For AlB2As3 (P-6m2), the question is which pressure yields a lattice parameter a of 3.34 Å within 0.01 Å. Calculations with LDA, carried out in the unnamed plane-wave code, provide the answer. No settings other than 0, 2, 4, 6 and 8 GPa were considered in the runs.

The search opens with a run at 0 GPa, which gives 3.36 Å. The current value is too high, and the physics offers a clear guide here: pressure usually shortens the lattice parameters. Following this, the search turns to 4 GPa, where the value is 3.32 Å. From a linear estimate based on the last two runs, the target should lie near 2.0 GPa. A run at the nearest available setting, 2 GPa, gives 3.34 Å. This meets the target of 3.34 Å within the tolerance, which concludes the search after three runs.